## CuBr (P4/nmm): the biaxial strain in the (001) plane required for a prescribed minimum optical phonon frequency

The aim was to find the biaxial strain in the (001) plane that brings the minimum optical phonon frequency of CuBr (P4/nmm) to 60.43 cm⁻¹, within a tolerance of 1.00 cm⁻¹, on the basis of PBE+D3(BJ) calculations carried out in VASP. Runs can be carried out only at 0, +0.75, +1.5 and +2.25 %, with no intermediate settings.

Starting at +0.75 %, we obtain 52.93 cm⁻¹. This falls below the target, so a second run at +1.5 % was needed to see which way to proceed, and it gives 46.24 cm⁻¹. A straight line through the last two runs reaches the target at about −0.09 %. The nearest available setting is 0 %, which gives 60.25 cm⁻¹. The result lies close enough to 60.43 cm⁻¹ to fall within the tolerance, and no further runs are needed.